# A target band gap among crystals of space group P1

This part of the data set looks for a crystal among 11 crystals of space group P1 whose band gap is 0.4 eV, to within 0.1 eV. Candidates are calculated one after the other with LDA in SIESTA 5.4.2. The geometries come from an earlier relaxation with r2SCAN and were kept as they were for the present calculations.

For every candidate, the mean atomic mass is known in advance and is listed in the following table.

```
candidate       mean atomic mass (u)
Y2Sc4AlGaN8                     35.4
Zn5CdW2N8                       57.4
Hg2GeSnBi3P                    156.3
Cd4TeSeS2                       90.0
Si3Ge2Sn3                       73.2
ZnCd5W2N8                       69.2
Al5Ga3In4As6P6                  59.9
HfTi7O16                        32.1
Mg2InCuSe4                      67.9
Hg2GeSnSb3P                    123.6
Sc4AlGa2BN8                     29.3
```

The choice of candidates followed a trend seen in earlier results for crystals of space group P1, where a higher mean atomic mass mostly comes with a smaller band gap.

1. Calculating HfTi7O16 first yields a band gap of 2.3 eV.
2. Since the value lies above the target, the search moves to a higher mean atomic mass and takes Hg2GeSnSb3P (123.6 u), which yields 0.0 eV.
3. The value falls short, so Cd4TeSeS2 is calculated next, as its mean atomic mass of 90.0 u is lower. This gives 0.4 eV.

This crystal is therefore the one the search was looking for, found after three runs.